This example shows how to search for the pressure that brings the volume per atom of ZnSiN2 (P-6m2) to 10.928 Å³, within 0.030 Å³. Each run is an LDA calculation in CP2K. Each calculation has to use one of the settings listed here: 0, 1.5, 3 and 6 GPa.

Our first calculation is at 0 GPa. The result is 11.206 Å³. With the value currently too high, we can use the fact that pressure lowers the volume per atom. This points us to 3 GPa, which gives 10.929 Å³. The result is close enough to the target value of 10.928 Å³, so no further runs are needed.